# GaInAsN (P3m1): finding the biaxial strain in the (0001) plane that gives a chosen mean nearest-neighbour distance

The task is to find the biaxial strain in the (0001) plane that gives GaInAsN (P3m1) a mean nearest-neighbour distance of 2.237 Å, to within 0.001 Å. The mean nearest-neighbour distance is calculated with PBEsol in VASP. Calculations can be run only at the settings 0, +0.8, +1.6 and +2.4 %.

Starting at +0.8 %, we obtain 2.243 Å.

The value so far is too high. It is known that stretching a crystal usually moves its atoms apart. The next setting is therefore 0 %, on the side this points to. It gives 2.237 Å.

The result falls within the tolerance around the target. The search is complete after two runs.